This section searches 9 crystals of the Cu3Au type that contain platinum for a phonon-limited resistivity at 300 K of 13.4 μΩ cm within 0.5 μΩ cm. Each candidate is calculated in turn with PBEsol in the unnamed plane-wave code.

For each candidate, the Drude plasma energy is already known from earlier calculations:

| candidate | Drude plasma energy (eV) |
|---|---|
| LuPt3 | 4.910 |
| InPt3 | 4.946 |
| TaPt3 | 4.371 |
| Ag3Pt | 7.107 |
| CuPt3 | 6.551 |
| ScPt3 | 4.893 |
| AgPt3 | 6.571 |
| ZnPt3 | 6.467 |
| TiPt3 | 2.575 |

Earlier results for crystals of the Cu3Au type that contain platinum show that those with a higher Drude plasma energy mostly have a lower phonon-limited resistivity at 300 K. This guides the choice of candidates.

We calculate AgPt3 first and obtain 7.5 μΩ cm.

The value falls short of the target, so we move to ZnPt3, whose Drude plasma energy of 6.467 eV is lower. It gives 13.5 μΩ cm.

The value lies within the tolerance, so this is the crystal in question and no further candidates need checking.